### Thickness of a film with (010) faces required for a target density of states near the Fermi level in ZrTiSi4 (Amm2)

Calculations with PBEsol, carried out in the unnamed plane-wave code, were used to determine the thickness of a film with (010) faces at which the density of states near the Fermi level of ZrTiSi4 (Amm2) equals 0.80 states/eV per atom within 0.02 states/eV per atom. The search is restricted to the computed settings, namely 3.6, 5.4, 7.2 and 9 Å.

The first run, at 9 Å, gives 0.50 states/eV per atom.

A value that is too low at the outermost setting leaves only one direction open. This was the outcome of the first run, and the search continued with 5.4 Å, which gave 0.81 states/eV per atom. With this result the target of 0.80 states/eV per atom is met within the tolerance, and the search ends.